Which of 11 crystals of space group P3m1 that contain sulfur has a maximum zone-centre phonon frequency without LO shift of 469.7 cm⁻¹, within 8.0 cm⁻¹? We answer this by calculating the maximum zone-centre phonon frequency without LO shift with PBE+D3(BJ) in the unnamed plane-wave code, one candidate after the other. To guide the choice, here is the mean atomic mass of every candidate, known before the search.

| candidate | mean atomic mass (u) |
|---|---|
| PtSnS4 | 74 |
| CdHgTeS | 118 |
| Al4TeSeS2 | 47 |
| ReWTeS3 | 99 |
| Ga8Se5S3 | 66 |
| Mo2SeS3 | 61 |
| In4Se3S | 91 |
| Re2SeS3 | 91 |
| Al2Ga2Se3S | 58 |
| Mo4Te3Se4S | 93 |
| WMoTe2S2 | 100 |

In earlier results for crystals of space group P3m1 that contain sulfur, the maximum zone-centre phonon frequency without LO shift has mostly been lower where the mean atomic mass is higher, so the mean atomic mass serves as a guide for picking candidates. The search begins with ReWTeS3, whose maximum zone-centre phonon frequency without LO shift is 425.5 cm⁻¹. Too low, so we choose a lower mean atomic mass. The next candidate is In4Se3S (91 u), which gives 258.7 cm⁻¹. Here the rule of thumb fails: the result for In4Se3S lies further from the target. The mean atomic mass is only part of the picture, and the search continues. Since the value is too low, we pick Al4TeSeS2, whose mean atomic mass is lower at 47 u. The calculation gives 466.7 cm⁻¹. Since this matches 469.7 cm⁻¹ within the tolerance, the search ends with this crystal.